# Screening crystals of space group Cm for a target minimum direct gap

In this protocol the minimum direct gap of 9 crystals of space group Cm is calculated one crystal after the other with PBEsol in ABINIT 10.8.3 until one of them reaches 1.38 eV within 0.06 eV. The following table lists the formation energy of each candidate, as known from earlier calculations.

| candidate | formation energy (eV/atom) |
|---|---|
| Mg2ZnCdS4 | −1.0701 |
| HfSiC2 | −0.0507 |
| YGaN2 | −1.0087 |
| Ga3InP4 | −0.3388 |
| Al4SbAs2P | −0.3579 |
| Al4GaInN6 | −1.0678 |
| AlBN2 | −1.1331 |
| GaInO3 | −1.6817 |
| Al2GaIn3N6 | −0.5186 |

In earlier results for crystals of space group Cm, those with a higher formation energy have mostly shown a smaller minimum direct gap, and the selection of candidates relies on this.

We begin with Al2GaIn3N6, and the calculation gives 0.79 eV. Since the result lies below the target, we turn to a crystal with a lower formation energy, namely YGaN2 at −1.0087 eV/atom. It gives 1.39 eV. Since the value falls inside the tolerance, the search ends here with this crystal as the one sought.